This example searches among 9 crystals that contain hydrogen. The goal is a minimum direct gap of 3.68 eV, within 0.09 eV. Each run calculates one candidate with rVV10 in VASP 6.6.1. From earlier calculations, each candidate has a known mean nearest-neighbour distance. The table gives them.

```
candidate          mean nearest-neighbour distance (Å)
H8C14N (C2/c)                                   1.1695
H3C8NOF2 (P2_1/c)                               1.2366
H2C3S2 (P2_1/c)                                 1.3159
PH2SeC8F3 (P-1)                                 1.3661
TeH4CN2 (P2_1/c)                                1.2012
H3C4S (P2_1/c)                                  1.2048
MgH6C2 (P2_1/c)                                 1.2228
H4CSN2 (P-42_1m)                                1.1503
H11C19 (P2_1/c)                                 1.1636
```

Earlier results for crystals that contain hydrogen show that those with a larger mean nearest-neighbour distance mostly have a smaller minimum direct gap. We use this to choose the next candidate.

Start with TeH4CN2. Its minimum direct gap is 2.87 eV. This is too low. So we pick a crystal with a smaller mean nearest-neighbour distance: H4CSN2, with 1.1503 Å. It gives 3.72 eV. The search ends here, since this crystal is the one we looked for.